# A search among crystals that contain silicon for a prescribed effective hole mass

Which of 11 crystals that contain silicon has an effective hole mass of 3.040 mₑ, within 0.100 mₑ? The candidates are calculated one by one with PBEsol in SIESTA.

For each candidate, the band gap has been obtained in earlier calculations. These values are as follows.

```
candidate      structure  band gap (eV)
ZnSiSbP       I2_12_12_1          0.402
Hf3Si3N8              R3          2.668
Mg2SiSnO6             R3          3.460
Na2CaSiO4          I-42m          3.804
Si2GeSnO8           Immm          1.971
HfSiO4              Cmmm          1.689
SiSe2             P6_222          0.730
MgZnSiO4            Imma          3.134
TiSiC2               R3m          1.220
SrSiAs2            I-42d          0.714
Zn2Cu4SiGeS8          C2          1.038
```

The choice is guided by earlier results for crystals that contain silicon, in which those with a larger band gap mostly also have a larger effective hole mass.

The search begins with Si2GeSnO8, which gives 1.345 mₑ. Since the value is too low, a candidate with a larger band gap follows, namely Na2CaSiO4 with 3.804 eV. The calculation gives 3.443 mₑ. A straight line through the last two results puts the target at a band gap of about 3.452 eV. Of the remaining candidates, Mg2SiSnO6 comes nearest (3.460 eV), and it gives 2.093 mₑ. After three runs, no crystal satisfying the criterion has been found. The results obtained and the rule that directed the search indicate a band gap in the range from 3.460 eV to 3.804 eV for the wanted crystal. No candidate that has not yet been tried lies in this range. The nearest value recorded is 3.443 mₑ, for Na2CaSiO4.